For SiO2 (P3_121), the question is which share of Si replaced by Ti gives a volume per atom of 17.642 Å³, to within 0.300 Å³. It is answered with PBEsol calculations in VASP 6.6.1. The available settings are limited to 0, 33.3, 66.7 and 100 %.

First run: 14.748 Å³ at 33.3 %. Too low, but a single run cannot show which way to go. A second run at 0 % gives 12.899 Å³.

The straight line through the two most recent runs meets the target at about 85 %. At 100 %, the nearest setting, the result is 19.696 Å³. A linear estimate from the last two runs puts the target near 70 %. The closest setting available, 66.7 %, gives 17.623 Å³. That is close enough to 17.642 Å³, and the search finishes here.

The table below gives every run, in chronological order.

| share replaced (%) | volume per atom (Å³) |
|---|---|
| 33.3 | 14.748 |
| 0 | 12.899 |
| 100 | 19.696 |
| 66.7 | 17.623 |